Ga2SbAs (R3m): setting the mean nearest-neighbour distance by share of Ga replaced by Al

This entry tracks a search over share of Ga replaced by Al for Ga2SbAs (R3m). The target is a mean nearest-neighbour distance of 2.5147 Å within 0.0006 Å, and each run uses PBEsol in VASP. Runs can be done at 0, 12.5, 62.5, 75 and 100 % only.

A first run is made at 12.5 % and gives 2.5160 Å. Above target so far. To find out which way to go, the next run is at 62.5 % and gives 2.5234 Å. A straight line through the last two runs reaches the target near 4 %. The nearest available setting is 0 %, which gives 2.5145 Å. Close enough to 2.5147 Å. Done after three runs.